**Finding a crystal with a chosen electron affinity among films that contain oxygen**

Among 13 films that contain oxygen, I want one whose electron affinity is 2.56 eV, within 0.20 eV. I run PBEsol in CP2K, one candidate after another. Earlier calculations give the band gap of each candidate:

| candidate | crystal structure | film | band gap (eV) |
|---|---|---|---|
| ZnCdO2(11-20) | P3m1 | 5.1 Å | 1.1 |
| LaVO4(110) | I4_1/amd | 10.5 Å | 2.9 |
| SrCaTi2O6(100) | I-42m | 5.4 Å | 3.3 |
| Sc2AlCu3O6(11-20) | – | 10 Å, Al at the surface | 2.0 |
| BaSrZrTiO6(100) | I-4 | 5.7 Å | 3.6 |
| SiGeO4(110) | I4_1md | 8.6 Å | 3.0 |
| TiGe2O6(001) | C2/c | 10.5 Å | 2.7 |
| LaLuO3(11-20) | P3m1 | 5.6 Å | 2.6 |
| Sn3S2O4(001) | – | 8 Å, S at the surface | 0.8 |
| Cu2O(111) | Pn-3m | 7.4 Å | 0.6 |
| HfO2(001) | rutile | 6.4 Å | 4.3 |
| NbInO4(001) | P2/c | 10.3 Å | 2.7 |
| LaNbO4(001) | I4_1/a | 11.5 Å | 3.9 |

Previous results for films that contain oxygen link band gap and electron affinity. Those with a larger band gap mostly have a smaller electron affinity, and I choose on that basis.

1. Starting with BaSrZrTiO6(100): 1.38 eV.
2. That is below the target. Next is TiGe2O6(001), with a smaller band gap of 2.7 eV. Result: 4.70 eV.
3. A linear estimate gives a band gap of about 3.3 eV. Among the remaining candidates, SrCaTi2O6(100) is closest with 3.3 eV. It gives 2.49 eV.

That matches 2.56 eV, so the search ends here.